# Looking for a target elastic constant C33 among crystals of space group P-6m2

Take 14 crystals of space group P-6m2. We're looking for an elastic constant C33 of 348.3 GPa, to within 20.0 GPa. We compute one candidate at a time, with PET-OMat-S in UPET 0.3.1. We already know the mean nearest-neighbour distance of each candidate from earlier calculations. Here they are.

\begin{tabular}{lr}
\hline
candidate & mean nearest-neighbour distance (Å) \\
\hline
SrCdGe & 2.9516 \\
Ti4AlCdC2 & 2.3300 \\
HfTiAl3C4 & 2.0753 \\
HfV5N6 & 2.0782 \\
Li2VZnO4 & 1.9287 \\
Ta2W3N5 & 2.2056 \\
Co6NiIr & 2.4889 \\
LiLaAg & 2.9688 \\
MgNi4Ge & 2.4028 \\
RbTiPBr2 & 2.6913 \\
NbCrC2 & 2.1199 \\
MnFe2Co & 2.4093 \\
Co3Cu5Ru2 & 2.5373 \\
LaInGe & 2.9258 \\
\hline
\end{tabular}

We look at earlier results for crystals of space group P-6m2. Those with a larger mean nearest-neighbour distance mostly show a lower elastic constant C33. So we choose with that in mind.

1. First candidate: HfV5N6. Result: 651.7 GPa.
2. That's above the target. We go for a larger mean nearest-neighbour distance: Co3Cu5Ru2, with 2.5373 Å. Result: 287.9 GPa.
3. A linear estimate from the last two results says: mean nearest-neighbour distance near 2.4611 Å. The nearest candidate left is Co6NiIr, with 2.4889 Å. Result: 343.7 GPa.

This crystal fits. The search ends here.